Exercise: at which share of Pt replaced by Au does the density of Pt (fcc) reach 20.653 g/cm³, within 0.100 g/cm³? We answer this with PBE calculations in the unnamed plane-wave code. Consider only 0, 37.5, 50, 75 and 100 %, since runs at any other setting are not possible here.

A first calculation at 75 % gives 18.843 g/cm³. The first value lies below the target. A second run at 37.5 % is needed to find the direction, and it yields 19.799 g/cm³.

From the last two runs, a linear estimate gives 4 %. The run at the nearest setting, 0 %, yields 20.714 g/cm³. This lies within the tolerance, and the search ends.